The task: among 12 crystals that contain iridium, find one with a mean nearest-neighbour distance of 2.7569 Å, give or take 0.0200 Å. Each candidate is calculated separately with PBE, using VASP 6.6.1. Each candidate's mean atomic mass is known in advance and listed here.

<table>
<tr><th>candidate</th><th>structure</th><th>mean atomic mass (u)</th></tr>
<tr><td>GaIr2Bi</td><td>P-6m2</td><td>165.79</td></tr>
<tr><td>Al4NiCuIr2</td><td>Cmmm</td><td>76.83</td></tr>
<tr><td>NiIrRu2</td><td>P3m1</td><td>113.26</td></tr>
<tr><td>RhIr5</td><td>Pmm2</td><td>177.34</td></tr>
<tr><td>YIr2ReSi2</td><td>Cmmm</td><td>119.29</td></tr>
<tr><td>Pt3Ir</td><td>P4/mmm</td><td>194.37</td></tr>
<tr><td>CdIrO3</td><td>Cmcm</td><td>70.53</td></tr>
<tr><td>NiCu2Ir</td><td>Pmm2</td><td>94.50</td></tr>
<tr><td>TiCu2Ir</td><td>F-43m</td><td>91.79</td></tr>
<tr><td>Al8Ni2Cu4IrRu</td><td>Immm</td><td>55.04</td></tr>
<tr><td>IrMo</td><td>P-3m1</td><td>144.09</td></tr>
<tr><td>CoNi2IrSi4</td><td>Pm</td><td>60.11</td></tr>
</table>

To choose the next candidate, we use a trend from earlier results for crystals that contain iridium: where the mean atomic mass is higher, the mean nearest-neighbour distance is mostly larger too. We start with NiIrRu2, which gives 2.5972 Å. Being below the target, the result points to a higher mean atomic mass. For IrMo (mean atomic mass 144.09 u), the calculation gave 2.6859 Å. From the last two results, a straight line points to a mean atomic mass of about 168.77 u. Among those left, GaIr2Bi is closest with 165.79 u. The calculation gives 2.6454 Å. The value for GaIr2Bi went the wrong way. This shows that the mean atomic mass is only a rough guide. Since the result is too low, Pt3Ir comes next. Its mean atomic mass of 194.37 u is higher. The calculation gives 2.7553 Å. That matches the target of 2.7569 Å, so the search ends with this crystal.